I look among 10 crystals that contain tin for one with a maximum zone-centre phonon frequency without LO shift of 308.0 cm⁻¹, within 20.0 cm⁻¹. Each candidate is calculated separately with PET-OMAD-S in UPET 0.3.1.

For each candidate, the mean nearest-neighbour distance is known from earlier work, and I collect the values in the following table.

| candidate | mean nearest-neighbour distance (Å) |
|---|---|
| SiGe3Sn2 (Imm2) | 2.519 |
| Sn9C (Cm) | 2.579 |
| Si3Ge2SnC2 (Cmm2) | 2.084 |
| Si4Ge2SnC3 (P3m1) | 2.009 |
| AgAu2Sn (P-6m2) | 2.749 |
| ScSnSe2I (I-4m2) | 2.733 |
| CdSnBiP (R3m) | 2.613 |
| Zr3Sn3N8 (R3) | 2.052 |
| Li2MoSnO6 (R-3) | 1.935 |
| Si6SnC (R3m) | 2.152 |

Earlier results for crystals that contain tin show that those with a larger mean nearest-neighbour distance mostly have a lower maximum zone-centre phonon frequency without LO shift. I use this to choose the next candidate. I begin the search with Si4Ge2SnC3 and obtain 763.9 cm⁻¹. Too high. The next candidate should have a larger mean nearest-neighbour distance, so I pick CdSnBiP (2.613 Å), which gives 298.5 cm⁻¹. This is the crystal I was looking for, so the search ends after two runs.